To determine the biaxial strain in the (001) plane that gives W4Te7Se (Pm) an in-plane stress of 4.51 GPa (within 0.50 GPa), I performed calculations with PBE+D3(BJ) in VASP 6.6.1. Calculations are available only at the following settings: -3, -1.5, +1.5 and +3 %.

I started the search at -1.5 %, where the value comes out as -2.50 GPa. The value so far is too low. Since more stretching needs more tensile stress, I move to +3 %, which gives 4.80 GPa. With this result inside the tolerance, no further runs are needed. The search took two runs.